**Finding the share of Zn replaced by Cd that gives Mg3Zn2O5 (R-3m) the wanted mean nearest-neighbour distance**

For Mg3Zn2O5 (R-3m), I'm looking for the share of Zn replaced by Cd that gives a mean nearest-neighbour distance of 2.1981 Å ± 0.0030 Å, using SevenNet-0 in SevenNet. For this check, the available settings are 0, 25, 50, 75 and 100 %, so the answer has to come from one of those.

Run 1 at 50 % comes out at 2.1486 Å. That's too low, and one run doesn't show which way to go, so the next is at 0 %. It gives 2.1328 Å. Moving away from the target means turning back. At 75 % the result is 2.1655 Å. Good direction, too small a step. At 100 % the result is 2.1975 Å. Good enough. The search ends here, after four runs in total.

Here are all the runs described above, in the order they were made.

\begin{tabular}{lr}
\hline
share replaced (\%) & mean nearest-neighbour distance (Å) \\
\hline
50 & 2.1486 \\
0 & 2.1328 \\
75 & 2.1655 \\
100 & 2.1975 \\
\hline
\end{tabular}